## Locating a prescribed mean nearest-neighbour distance within crystals that contain bismuth

Among 10 crystals that contain bismuth, the search looks for a mean nearest-neighbour distance of 1.9891 Å, allowing 0.0400 Å. Each candidate is calculated separately with LDA in CP2K 2026.2.

Known beforehand for all candidates is the mean atomic mass, given here:

| candidate | mean atomic mass (u) |
|---|---|
| Ga2InBiO6 (P-3m1) | 55.9 |
| BiSb3Te3Se3 (R3m) | 119.4 |
| InBi2SbTe4S2 (Pm) | 122.9 |
| YAl2BiO6 (R32) | 44.8 |
| SnBi2P2I2 (R3m) | 121.8 |
| InAgBi2 (P-6m2) | 160.2 |
| Co2BiP (P-6m2) | 89.5 |
| GeBi2Te4 (R-3m) | 143.0 |
| Bi4Te3Se3 (C2/m) | 145.6 |
| Mg4Bi2Se (P4/mmm) | 84.9 |

The choice of the next candidate follows a trend from earlier results for crystals that contain bismuth: where the mean atomic mass is higher, the mean nearest-neighbour distance is mostly larger as well.

For Co2BiP, the first candidate, the mean nearest-neighbour distance is 2.3540 Å. Since the value is above the target, the search moves to a lower mean atomic mass. Ga2InBiO6, at 55.9 u, yields 2.0010 Å. This crystal is the one sought, and the search stops after two runs.